### Tuning the volume per atom of SiGe3 (P3m1) by biaxial strain in the (0001) plane

SiGe3 (P3m1): which biaxial strain in the (0001) plane gives a volume per atom of 21.61 Å³, to within 0.08 Å³? Calculations with PET-OMat-S+D3(BJ) in UPET should answer this. The available settings are -4.5, -3, -1.5 and 0 %. No runs are possible between or beyond them.

Starting at 0 % gives 22.16 Å³.

−3 % next, because the value is too high and stretching a crystal usually gives it more volume. Result: 21.05 Å³.

Drawing a straight line through the last two points puts the target near −1.5 %. The closest setting on offer is −1.5 %. Result: 21.59 Å³.

This meets the target. Setting −1.5 %, result 21.59 Å³, after three runs.